**A crystal with a target elastic constant C33 among crystals that contain indium**

Which of 15 crystals that contain indium has an elastic constant C33 of 93 GPa, within 5 GPa? I calculated the elastic constant C33 for one candidate at a time, using PET-OMAD-S in UPET 0.3.1. For each candidate, the volume per atom is known from previous calculations:

| candidate | structure | volume per atom (Å³) |
|---|---|---|
| ZnIn2S4 | I-4 | 23.438 |
| Al2InP2N | P3m1 | 18.558 |
| InCuPd2 | P-6m2 | 15.612 |
| GaInCu2S4 | I-42m | 19.456 |
| Al2InSb2As | P3m1 | 28.684 |
| InP | wurtzite | 25.423 |
| AlIn4BAs6 | P3m1 | 24.912 |
| Al3InAg4 | P-6m2 | 17.045 |
| Al2InAs3 | P3m1 | 24.596 |
| AlIn2As3 | P3m1 | 26.390 |
| InAgSn | P3m1 | 22.622 |
| LiIn2AgTe4 | I-4 | 32.685 |
| Al4In3Sb4As3 | R3m | 28.644 |
| Al2InSbN2 | I-4m2 | 16.948 |
| AgInTe2 | I-42d | 33.160 |

Among crystals that contain indium, a larger volume per atom has mostly gone with a lower elastic constant C33 in earlier results. That guided the choice here.

The search begins with ZnIn2S4, whose elastic constant C33 is 53 GPa.

Since the value is too low, the next choice is Al2InP2N, whose volume per atom is smaller at 18.558 Å³. The result is 180 GPa.

The last two results give a linear estimate of about 21.901 Å³ for the volume per atom. Among the remaining candidates, InAgSn is nearest at 22.622 Å³. It gives 92 GPa.

So this crystal is the one that was wanted, and no further candidates need to be checked.